In this part we want to find the strain along [1-100] under uniaxial stress at which the density of Mo2SeS3 (P3m1) reaches 5.437 g/cm³, within 0.009 g/cm³. To answer this we ran calculations with MACE-MPA-0+D3(BJ) in MACE. The runs were limited to -3, -1.5, 0, +1.5 and +3 %, so no other settings were available to us.

At 0 %, the result is 5.546 g/cm³.

Our current value is too high. From physics we expect that stretching a crystal usually lowers its density. Following that, we chose +1.5 %, and it gave 5.495 g/cm³.

A straight line through the last two runs reaches the target at about +3.2 %. The nearest setting we can use is +3 %, and it gives 5.441 g/cm³.

That lies within the tolerance of the target, so no more runs are needed.